I wanted the share of Te replaced by Se at which BiSbTe2S (Cm) has a lattice parameter b of 4.25 Å, to within 0.01 Å. To find it, I ran rev-vdW-DF2 in VASP. The only settings available for runs are 0, 25, 50, 75 and 100 %.

I began with 75 % and got 4.11 Å. The value is below the target. To see which direction raises it, I ran 50 % next and got 4.16 Å. Drawing a straight line through the last two results puts the target near 5 %. So next is 0 %, giving 4.24 Å. This meets the target of 4.25 Å within the tolerance, and I stopped after three runs.